**Selecting from sheets that contain mercury by ionisation energy**

Among 8 sheets that contain mercury, we look for an ionisation energy of 7.9 eV, within 0.1 eV. The ionisation energy of each candidate is calculated in turn, with HSE06 in VASP. Keep in mind that the structures were not relaxed with the same method: the relaxation was done with PBE. The following table gives the band gap for each candidate, as obtained in earlier calculations.

| candidate | band gap (eV) |
|---|---|
| CdHgBr4 | 3.25 |
| CdHgCl4 | 3.95 |
| CdHgI4 | 2.22 |
| HgSnBr6 | 2.90 |
| Hg2SnBr6 | 2.42 |
| ZnHgI4 | 2.95 |
| ZnHgBr4 | 3.19 |
| ZnHgCl4 | 3.80 |

We can use what is known about sheets that contain mercury. In earlier results, those with a larger band gap mostly had a higher ionisation energy, and we choose the next candidate accordingly. We start with CdHgCl4. Its ionisation energy is 8.7 eV. The result is above the target, so the next candidate should have a smaller band gap. We take CdHgBr4, whose band gap is 3.25 eV, and get 7.9 eV. That is within the tolerance, so this crystal is the one we wanted.